This section determines the thickness of a film with (110) faces that gives Al3Co (P4/mmm) a mean nearest-neighbour distance of 2.5354 Å, within 0.0010 Å, from PBE calculations in GPAW. The available settings are limited to 3.9, 5.8, 7.8 and 9.7 Å.

We start at 9.7 Å and obtain 2.5161 Å.

Because the first run already sits at the end of the available range and its result is too low, the search continues on the one remaining side with 7.8 Å, which yields 2.5210 Å.

Since the previous step falls short, we proceed in the same direction to 3.9 Å, which yields 2.5354 Å.

This satisfies the tolerance, and the search concludes.

The next table records the complete sequence of runs described in this section, in the order in which we made them.

| thickness (Å) | mean nearest-neighbour distance (Å) |
|---|---|
| 9.7 | 2.5161 |
| 7.8 | 2.5210 |
| 3.9 | 2.5354 |